Which of 13 films that contain tin has an ionisation energy of 5.765 eV, within 0.100 eV? The ionisation energy is calculated with PBEsol in GPAW 26.7.0, one candidate at a time. The geometries come from an earlier relaxation with r2SCAN. Values of the band gap from earlier calculations are given below for all candidates.

\begin{tabular}{lrrr}
\hline
candidate & crystal structure & film & band gap (eV) \\
\hline
GeSnTeSe(11-20) & R3m & 8.4 Å & 0.798 \\
NaSnP(11-20) & P6\_3mc & 9.8 Å & 0.178 \\
Cd2Sn3O8(100) & C2/m & 10.6 Å & 1.664 \\
Si5Sn(11-20) & P3m1 & 4.0 Å, H-capped & 2.079 \\
Si3Ge2SnC2(11-20) & P3m1 & 7.2 Å & 0.340 \\
ZnSnSb2(110) & I-42d & 4.4 Å & 0.564 \\
Si2Sn(100) & I-4m2 & 6.1 Å, H-capped & 0.997 \\
Si3Sn(010) & Fmm2 & 19.3 Å, H-capped & 0.335 \\
Sn3TeSe2(100) & Immm & 4.4 Å & 0.810 \\
GeSnSeS(11-20) & R3m & 4.0 Å & 1.127 \\
SnSiO4(110) & C222\_1 & 10.2 Å & 2.531 \\
PbSnS2(010) & Amm2 & 10.3 Å & 0.881 \\
HfSnO4(110) & I4\_1md & 7.2 Å & 2.240 \\
\hline
\end{tabular}

Among films that contain tin, a larger band gap has mostly gone with a higher ionisation energy in earlier results. The choice of candidates follows this.

The search starts with HfSnO4(110), which gives 7.795 eV. This is too high, so a crystal with a smaller band gap is next: GeSnSeS(11-20), with 1.127 eV. It gives 4.709 eV. The last two results, taken on a straight line, point to a band gap near 1.508 eV. The next candidate is therefore Cd2Sn3O8(100), at 1.664 eV, which gives 6.340 eV. No crystal was found. The band gap sought lies between 1.127 eV and 1.664 eV, according to the results obtained and the rule that directed the search. There is no untried candidate within these bounds. Of the crystals computed in three runs, Cd2Sn3O8(100) came closest, with 6.340 eV.